# Ionisation energy across single layers: finding a match to the target

The search covers 8 single layers, looking for an ionisation energy of 5.29 eV within 0.06 eV, and each candidate is calculated individually with PBE+D3(BJ) in PySCF. From earlier calculations, the band gap of each candidate is already known:

| candidate | band gap (eV) |
|---|---|
| Bi2Sb2Te5Se | 0.78 |
| SbBrO | 1.72 |
| Bi2Te3 | 0.98 |
| GeS2 | 1.41 |
| Bi5SbTe9 | 0.96 |
| InS | 1.83 |
| BiSb3Te4Se2 | 0.73 |
| InBiTeSe2 | 0.47 |

The choice of candidates is guided by earlier results for single layers, in which a larger band gap has mostly gone together with a higher ionisation energy. Starting with BiSb3Te4Se2, the calculation gives 5.02 eV. The value falls short, so the next choice is Bi5SbTe9, whose band gap of 0.96 eV is larger. Its result is 5.27 eV. That matches the target of 5.29 eV, and the search ends after two runs.